We seek a crystal among 12 films that contain tin with an electron affinity of 5.02 eV, within 0.06 eV. The electron affinity is computed for one candidate at a time. The calculations use PBEsol in GPAW. The table gives the mean nearest-neighbour distance for each candidate. These values come from earlier calculations.

| candidate | crystal structure | film | mean nearest-neighbour distance (Å) |
|---|---|---|---|
| SnS2(110) | I-42d | 13.6 Å | 2.370 |
| Ti3Sn3Se2S10(110) | – | 8 Å, Se at the surface | 2.403 |
| Sn2Pb3S5(010) | C2/m | 8.8 Å | 2.805 |
| GeSn2Te2Se(11-20) | P3m1 | 6.4 Å | 2.712 |
| MgSn2O5(001) | Cmcm | 15.3 Å | 1.999 |
| GeSnTeSe(010) | Cm | 10.4 Å | 2.688 |
| TiSnSe4(110) | Imma | 7.8 Å | 2.513 |
| SnO2(001) | rutile | 8.0 Å | 2.003 |
| Sn2SeS3(110) | Imm2 | 15.7 Å | 2.562 |
| Zn2GeSn2O8(100) | C2/m | 5.2 Å | 1.928 |
| CdSnP2(11-20) | P3m1 | 8.3 Å | 2.473 |
| Ti3Sn3Te2S10(110) | – | 8 Å, Te at the surface | 2.422 |

We limit the rule to films that contain tin. For these, earlier results show that a larger mean nearest-neighbour distance mostly means a smaller electron affinity. The next candidate is chosen accordingly.

1. The first candidate is GeSnTeSe(010). Its electron affinity comes out as 4.11 eV.
2. The value falls short of the target. We pick a smaller mean nearest-neighbour distance. SnS2(110) has 2.370 Å and yields 5.04 eV.

That is the crystal we wanted. The search took two runs.